Screening crystals of two elements for a target minimum direct gap

The question is which of 12 crystals of two elements reaches a minimum direct gap of 2.57 eV, within 0.20 eV. Each candidate is calculated in turn, with SCAN in GPAW 26.7.0. These calculations start from structures relaxed with another method, r2SCAN+D3(BJ). The candidates, with their known mean atomic mass:

\begin{tabular}{lr}
\hline
candidate & mean atomic mass (u) \\
\hline
BiI (C2/m) & 167.9 \\
SiI4 (P-43m) & 107.1 \\
HBr (Cmc2\_1) & 40.5 \\
SiTe2 (Ibam) & 94.4 \\
GeO2 (CdI2 type) & 34.9 \\
CdCl2 (R-3m) & 61.1 \\
SnI4 (P-43m) & 125.3 \\
SiC (P6\_3/mmc) & 20.0 \\
Se3Cl2 (P2\_1/c) & 61.6 \\
SnO2 (CdI2 type) & 50.2 \\
PbF4 (I4/mmm) & 56.6 \\
SiO2 (CdI2 type) & 20.0 \\
\hline
\end{tabular}

The choice uses a trend seen before in crystals of two elements. Crystals of this kind with a higher mean atomic mass mostly have a smaller minimum direct gap.

First candidate: BiI. Its minimum direct gap comes out at 0.66 eV.

This is too low. The next choice is SnI4, whose mean atomic mass is lower, at 125.3 u. It gives 1.20 eV.

Too low. So the next candidate has a lower mean atomic mass. This is SiTe2, at 94.4 u. Result: 0.53 eV.

The result for SiTe2 moved away from the target. This goes against the rule of thumb. So the mean atomic mass is not all that counts. The search goes on. Since the result falls short, SnO2 is chosen for its lower mean atomic mass of 50.2 u. Result: 2.66 eV.

It meets the target of 2.57 eV within the tolerance. The search stops after four runs.